For AlCuO2 (P6_3/mmc), the biaxial strain in the (0001) plane that gives a density of 4.949 g/cm³, within 0.020 g/cm³, is sought with PBEsol calculations in Quantum ESPRESSO. Only the settings -2, -1, 0, +1 and +2 % are available for runs.

The first run, at 0 %, gives 5.128 g/cm³. The current value is too high. As stretching a crystal usually lowers its density, the search steps to +1 % and obtains 5.044 g/cm³. The last two runs, joined by a straight line, point to about +2.1 %. +2 % is the closest available and gives 4.962 g/cm³. The result lies within tolerance, and the search is complete after three runs.

Table of runs, in order of execution:

| strain (%) | density (g/cm³) |
|---|---|
| 0 | 5.128 |
| 1 | 5.044 |
| 2 | 4.962 |